Screening of films that contain gallium for a target electron affinity

Which of 8 films that contain gallium has an electron affinity of 4.25 eV, to within 0.02 eV, is determined by calculating one candidate after another with BLYP in SIESTA. The structures used here were obtained from a previous relaxation with PBEsol.

The candidates are listed below together with their band gap, taken from earlier calculations.

| candidate | crystal structure | film | band gap (eV) |
|---|---|---|---|
| Ga3SbAs2(010) | Cc | 7.1 Å | 0.930 |
| NbGaO4(100) | I-4m2 | 3.8 Å | 3.888 |
| GaAlAs2(11-20) | R3m | 12.0 Å | 1.149 |
| GaCuO2(100) | Pna2_1 | 5.3 Å | 0.526 |
| Ga2O3(0001) | R-3c | 4.5 Å | 2.409 |
| AlGaO3(0001) | R-3 | 17.7 Å | 3.896 |
| Ga3SbAsP(11-20) | P3m1 | 6.1 Å | 0.319 |
| GaInAs2(11-20) | P3m1 | 10.3 Å | 0.977 |

The choice of the next candidate was guided by earlier results for films that contain gallium, according to which the electron affinity mostly falls as the band gap rises.

For GaInAs2(11-20), the first candidate, the electron affinity is calculated to be 3.71 eV. With the result below the target, Ga3SbAsP(11-20) is selected next for its smaller band gap of 0.319 eV. This yields 4.25 eV. This is within the tolerance of the target, 4.25 eV, and this crystal is therefore identified as the one sought. The search ended after two runs.